The task: find one of 12 crystals that contain lithium whose minimum direct gap is 2.6 eV, within 0.1 eV. We calculate candidates one by one with PBEsol+D3(BJ) in GPAW. The crystal structures come from an earlier relaxation with PBEsol. For all candidates the mean atomic mass is known in advance. Here it is:

| candidate | structure | mean atomic mass (u) |
|---|---|---|
| Li2PbO3 | Cmc2_1 | 44.8 |
| LiBeP | P4/nmm | 15.6 |
| LiC | Immm | 9.5 |
| NaLiCu2O2 | Immm | 31.5 |
| Li6MgF8 | Fm-3m | 14.5 |
| LiBeSb | P4/nmm | 45.9 |
| LiInS2 | P3m1 | 46.5 |
| LiBeAs | P4/nmm | 30.3 |
| NaLiCu2Se2 | Immm | 52.5 |
| Li2GeO3 | Cmc2_1 | 22.4 |
| LiP2HO6 | R32 | 16.6 |
| Li2SnO3 | Cmc2_1 | 30.1 |

The choice follows a trend from earlier results for crystals that contain lithium: a higher mean atomic mass mostly comes with a smaller minimum direct gap.

We start with Li2GeO3. The result is 3.8 eV.

This is too high. So we pick a crystal with a higher mean atomic mass: LiBeAs, with 30.3 u. It gives 1.4 eV.

The last two results give a linear estimate: a mean atomic mass of about 26.3 u. We take Li2SnO3, at 30.1 u, as the nearest remaining candidate. It gives 2.1 eV.

The search ends here without a match. The results so far and the search rule place the wanted mean atomic mass between 22.4 u and 30.1 u. No untried candidate falls in that range. The closest result is that of Li2SnO3, with 2.1 eV.